The aim is to find the biaxial strain in the (100) plane at which the volume per atom of Ga2O3 (C2/m) equals 11.45 Å³ to within 0.01 Å³. Calculations were performed with GFN1-xTB in tblite. Calculations are available only at 0, +1, +2 and +3 %.

A first run was made at 0 %. It gives 11.18 Å³.

Because stretching a crystal usually gives it more volume and the present value is too low, setting +1 % was taken next. It gave 11.27 Å³.

A linear estimate based on the last two runs gives about +3.0 %. Of the available settings, +3 % is closest. It yields 11.45 Å³.

The result agrees with the target of 11.45 Å³ within the tolerance, so no further runs were made.